At what biaxial strain in the (001) plane is the in-plane stress of AlCuAsBr (I2_12_12_1) equal to 0.6 GPa, within 0.1 GPa? PBE calculations in VASP give the answer. Runs are possible only at the following settings: -1.6, -0.8, +0.8 and +1.6 %.

Starting at -1.6 % gives -1.3 GPa. So far the result is too low. Because more stretching needs more tensile stress, the search moves to +0.8 %, which gives 0.6 GPa. This meets the target of 0.6 GPa within the tolerance, and the search ends after two runs.